Target: a mean nearest-neighbour distance of 2.835 Å, within 0.050 Å. Candidates: 13 crystals that contain lead. Method: MACE-MPA-0 in MACE, one calculation per candidate.

The table below gives the known mean atomic mass of each candidate.

```
candidate      structure  mean atomic mass (u)
MgTi2PbO6           I4mm                  42.3
CaTiSnPbO6         F-43m                  51.0
SrZrTiPbO6          Pmm2                  53.0
NiWPb2O6           Fm-3m                  75.3
Pb2TeSe             R-3m                 155.2
Ca4SnPbO8           P2/m                  43.9
Lu2Pb2O7           Fd-3m                  79.7
GePb4               R-3m                 180.3
Si5PbN8               Pm                  32.8
BaIrPbO4            I4mm                  85.8
Zn3PbSe4           Pm-3m                  89.9
Hf2TiSnPb4O12       Imm2                  77.2
Pb6Te4SeS           Cmmm                 155.4
```

Previous results for crystals that contain lead point to a simple pattern. Where the mean atomic mass is higher, the mean nearest-neighbour distance is mostly larger as well, and the search follows that.

The first candidate is Lu2Pb2O7, with a mean nearest-neighbour distance of 2.201 Å.

Too low, so the next pick has a higher mean atomic mass. That is Pb2TeSe, at 155.2 u, and it comes out at 3.171 Å.

That is too high, so a crystal with a lower mean atomic mass is next: Zn3PbSe4, whose mean atomic mass is 89.9 u. It gives 2.812 Å.

This is the crystal we were looking for, found after three runs.